### Search for the pressure that gives Ge3PbTe4 (R3m) the wanted reflectance at 589 nm

For Ge3PbTe4 (R3m), the pressure was sought at which the calculated reflectance at 589 nm equals 56.8 % within 0.5 %. All runs used r2SCAN (shifted to the QSGW gap) in VASP. Runs are restricted to 0, 1, 2 and 3 GPa.

The first run, at 2 GPa, gives 60.2 %. A second run at 1 GPa is needed, since the first value lies above the target and says nothing about the direction. It returns 56.9 %. This lies within the tolerance, so the search ends here.